The question here is at which thickness of a film with (11-20) faces the mean nearest-neighbour distance of TaNbN2 (P-6m2) reaches 2.07 Å, within 0.01 Å, and we answer it with PBE calculations in VASP. Now, runs can be done at 4.5, 6, 7.4 and 8.9 Å, but not at any other setting.

Beginning at 8.9 Å, the result is 2.12 Å.

The first run lay at the limit of the available settings, and its value is too high. Of the settings left, 7.4 Å is taken next. The result is 2.10 Å.

We're heading in the right direction, just not far enough yet. Going on to 6 Å gives 2.07 Å.

This lands close enough to 2.07 Å, so we are done after three runs.